Calculations with GFN1-xTB in tblite serve to find the biaxial strain in the (001) plane at which the volume per atom of InAs (zinc blende) equals 27.98 Å³ within 0.03 Å³. Calculations are available only at -2, -1, 0, +1 and +2 %.

At +2 %, the first run yields 28.41 Å³.

The value so far is too high. Since stretching a crystal usually gives it more volume, the next setting is +1 %, which gives 28.29 Å³.

By a linear estimate from the last two runs, the target lies at about −1.6 %. The nearest setting, −2 %, yields 27.81 Å³.

A straight line through the last two runs reaches the target at about −0.9 %. The nearest available setting, −1 %, gives 27.98 Å³.

This falls within the tolerance, which concludes the search.